The aim of this search is the pressure that brings the lattice parameter b of P3N5 (Imm2) to 13.01 Å within 0.03 Å. All runs use PET-OMat-S in UPET 0.3.1. I can only run calculations at the following settings: 0, 4, 8 and 16 GPa.

At 0 GPa I get 13.07 Å. The value so far was too high. Since pressure usually shortens the lattice parameters, I moved to 4 GPa, on the side this points to, and obtained 12.90 Å. No setting meets the tolerance. The target of 13.01 Å lies between the results for 0 GPa and 4 GPa, which are neighbours among the available settings, but neither result is close enough. The closer of the two is 0 GPa, at 13.07 Å. A straight line between the two results reaches the target at about 1.4 GPa.